Our goal is a crystal with an effective hole mass of 1.1 mₑ, within 0.1 mₑ, among 11 crystals of two elements. With GLLB-SC in GPAW, we calculate one candidate at a time until we find one. The structures entering these calculations come from an earlier relaxation with HSE06. For every candidate the minimum direct gap is known from earlier calculations, and the table below summarises these values.

```
candidate,minimum direct gap (eV)
GaN (zinc blende),3.00
ZnTe (wurtzite),1.89
SiC (P6_3mc),4.74
SnO2 (rutile),3.27
ZnTe (zinc blende),1.87
MgSe (wurtzite),4.99
BeTe (zinc blende),4.89
PbTe (rock salt),1.48
TiO2 (I4_1/amd),4.62
AlN (wurtzite),6.54
CaO (rock salt),7.62
```

We can guide the search with a trend seen in earlier results for crystals of two elements: where the minimum direct gap is larger, the effective hole mass is mostly larger as well. We begin the search with BeTe, obtaining an effective hole mass of 0.3 mₑ. Because the value is below the target, we look for a larger minimum direct gap and take AlN (6.54 eV). Its result is 0.8 mₑ. A straight line through the last two results puts the target at a minimum direct gap of about 7.53 eV. Of the candidates left, CaO is closest, at 7.62 eV. It gives 1.1 mₑ. With this result the search is over, because this crystal is the one being sought.